Selecting from crystals that contain carbon by elastic constant C33

Our task is to find, among 12 crystals that contain carbon, a crystal whose elastic constant C33 is 436.29 GPa, within 20.00 GPa. Each candidate is calculated in turn with MACE-MPA-0, using MACE 0.3.16. For each candidate, the table lists the formation energy from earlier calculations.

```
candidate	formation energy (eV/atom)
TiTa3VC5 (I4mm)	-0.6803
CrMoCN (P3m1)	-0.2077
HfTiAl4C5 (R3m)	-0.3906
GeSnPb7C7 (P3m1)	1.2190
HfW5CN5 (P3m1)	-0.3177
V4GeSnC4 (P3m1)	0.1424
Ta2C (P-31m)	-0.5874
TaV4CN4 (P3m1)	-0.7940
Hf4ZnPbC2 (P-6m2)	-0.6550
HfVC (P3m1)	-0.4819
Li6CS (P-6m2)	-0.2963
Si3GeC2 (I-4m2)	0.0429
```

To choose the next candidate, we use a trend seen in earlier results for crystals that contain carbon: where the formation energy is higher, the elastic constant C33 is mostly lower.

First we calculate TaV4CN4 and find 536.90 GPa.

The value lies above the target. Moving to a higher formation energy, we calculate Ta2C, whose formation energy is -0.5874 eV/atom, and get 449.88 GPa.

This is the crystal we were looking for, and the search ends here after two runs.